# Finding the pressure that gives CS2 (Cmce) a chosen density

Goal: a density of 1.847 g/cm³ for CS2 (Cmce), within 0.020 g/cm³, by choosing the pressure. Method: HSE06+D3, run in VASP. Only the settings 0, 0.5, 1 and 2 GPa are open to us.

The search starts at 0 GPa, which gives 1.428 g/cm³. So far the value is too low. We know that pressure raises the density. The search therefore moves to 0.5 GPa. The result is 1.580 g/cm³.

Draw a straight line through the last two results. It meets the target near 1.38 GPa. We run the nearest setting, 1 GPa, and get 1.686 g/cm³. A straight line through the last two runs reaches the target at about 1.76 GPa. The nearest available setting is 2 GPa. It gives 1.840 g/cm³. The target was 1.847 g/cm³. This result lies within the tolerance, so we stop after four runs.